A wanted electron affinity among films with (010) faces

Task: among 11 films with (010) faces, find one with an electron affinity of 3.773 eV, within 0.100 eV. I compute one candidate at a time, using HISS in the unnamed plane-wave code. I relaxed all crystal structures with HSE06 before these calculations.

The band gap of every candidate is already known from earlier calculations. I list them here.

<table>
<tr><th>candidate</th><th>crystal structure</th><th>film</th><th>band gap (eV)</th></tr>
<tr><td>Pb7Se2S5(010)</td><td>C2/m</td><td>8.5 Å</td><td>1.21</td></tr>
<tr><td>Ba3MoO6(010)</td><td>C2/m</td><td>6.0 Å</td><td>4.14</td></tr>
<tr><td>CaO2(010)</td><td>C2/c</td><td>5.3 Å</td><td>3.36</td></tr>
<tr><td>Ag2GeTeS2(010)</td><td>Imm2</td><td>11.9 Å</td><td>1.49</td></tr>
<tr><td>CdSiN2(010)</td><td>Pna2_1</td><td>16.7 Å</td><td>3.37</td></tr>
<tr><td>Mg2CdSeS2(010)</td><td>Cmc2_1</td><td>7.1 Å</td><td>3.94</td></tr>
<tr><td>Sc2TeS2(010)</td><td>Immm</td><td>12.6 Å</td><td>2.31</td></tr>
<tr><td>SrCa4O5(010)</td><td>C2/m</td><td>6.8 Å</td><td>3.85</td></tr>
<tr><td>Ba2ZnAsN(010)</td><td>P2_1/m</td><td>8.3 Å</td><td>1.53</td></tr>
<tr><td>SrS3(010)</td><td>Aea2</td><td>12.1 Å</td><td>2.71</td></tr>
<tr><td>Ga2In2Te5S(010)</td><td>Cm</td><td>4.2 Å</td><td>2.28</td></tr>
</table>

My choice follows earlier results for films with (010) faces, in which the electron affinity is mostly smaller where the band gap is larger. Ba3MoO6(010) comes first. It gives 1.462 eV. Too low a result was obtained, and the next candidate, Ga2In2Te5S(010), was picked for its smaller band gap of 2.28 eV. Its result is 4.079 eV. A straight line through the last two results puts the target at a band gap of about 2.50 eV. Of those left, Sc2TeS2(010) comes nearest, at 2.31 eV. It gives 3.791 eV. That is the crystal sought. I needed three runs to find it.